Finding the share of Ca replaced by Mg at which Ca3P2O8 (R-3m) reaches a given lattice parameter c

To find the share of Ca replaced by Mg that gives Ca3P2O8 (R-3m) a lattice parameter c of 18.55 Å within 0.10 Å, I ran PBEsol calculations in GPAW. Runs are possible only at 0, 33.3, 66.7 and 100 %.

The first run, at 33.3 %, gives 18.08 Å. Too low. One point does not tell which way to move, so the next run is at 0 % and gives 18.61 Å. This lies within the tolerance of the target, which ends the search.